For Pd2Ir2SiGe (P3m1), we look for the biaxial strain in the (10-10) plane that brings the volume per atom to 15.31 Å³, allowing a deviation of 0.01 Å³, and we do so by running PBE calculations in VASP 6.6.1. Here the choice is limited: a run can be performed at 0, +0.5, +1 and +1.5 %, and at no other setting.

The first run, at 0 %, gives 15.19 Å³. To correct a value that is too low, we use the fact that stretching a crystal usually gives it more volume. It points to +0.5 % as the next setting, for which we find 15.25 Å³.

The straight line through the two most recent runs crosses the target at about +1.00 %. Taking the closest available setting, +1 %, we find 15.31 Å³. The result therefore lies close enough to the target of 15.31 Å³, and we stop after three runs.